At which biaxial strain in the (0001) plane does the mean nearest-neighbour distance of ZnGeN2 (P3m1) come to 1.882 Å? The tolerance is 0.001 Å. Runs are done with PBEsol in GPAW. Calculations can be done for 0, +0.75, +1.5 and +2.25 % and for no other settings.

Starting point: +0.75 %. Result: 1.887 Å. The value so far is too high. It is known that stretching a crystal usually moves its atoms apart. So the next setting is 0 %. It gives 1.881 Å. This is within the tolerance. The search ends here.